Using SCAN calculations in GPAW, one crystal at a time, we look among 9 crystals of two elements for a maximum zone-centre phonon frequency without LO shift of 136.6 cm⁻¹, within 9.0 cm⁻¹.

Before any calculation, the mean atomic mass of all candidates is known. It is listed below.

| candidate | mean atomic mass (u) |
|---|---|
| ZnAu (CsCl type) | 131.2 |
| ZrRu (CsCl type) | 96.1 |
| InAs (zinc blende) | 94.9 |
| Si3Ge (R3m) | 39.2 |
| AlSb (zinc blende) | 74.4 |
| Al3Rh (Cu3Au type) | 46.0 |
| GeTe (R3m) | 100.1 |
| Li2Se (antifluorite) | 31.0 |
| YAu (CsCl type) | 142.9 |

For crystals of two elements, earlier results indicate that mean atomic mass and maximum zone-centre phonon frequency without LO shift mostly run against each other. A higher mean atomic mass tends to mean a smaller value of maximum zone-centre phonon frequency without LO shift, and we let this steer the search.

The search opens with InAs, whose maximum zone-centre phonon frequency without LO shift is 211.9 cm⁻¹. This is too high, so we turn to a crystal with a higher mean atomic mass: ZnAu, whose mean atomic mass is 131.2 u. It gives 136.0 cm⁻¹. This crystal is therefore the one we were looking for.